Searching elemental crystals for a target estimated Vickers hardness

Using Tersoff in LAMMPS 22 Jul 2025, we work through 9 elemental crystals, one at a time, in search of an estimated Vickers hardness of 5.62 GPa within 0.10 GPa. Earlier calculations give the bulk modulus of each candidate, as the following table lists.

| candidate | bulk modulus (GPa) |
|---|---|
| Si (I4/mmm) | 89 |
| Si (Ia-3) | 96 |
| Si (P6_3/mmc) | 98 |
| Si (Cmcm) | 83 |
| C (R-3) | 419 |
| Ge (P4_32_12) | 33 |
| Si (R-3) | 91 |
| Ge (P6_3/mmc) | 76 |
| Ge (Ia-3) | 72 |

Among elemental crystals, a higher bulk modulus mostly goes with a higher estimated Vickers hardness, according to earlier results. The search uses this to pick the next candidate. Our first calculation, for Ge (P4_32_12), gives an estimated Vickers hardness of 3.33 GPa. The result is too low. A higher bulk modulus points to Ge (Ia-3), with 72 GPa, and the calculation gives 5.69 GPa. With this value within the tolerance, the search has found its crystal after two runs.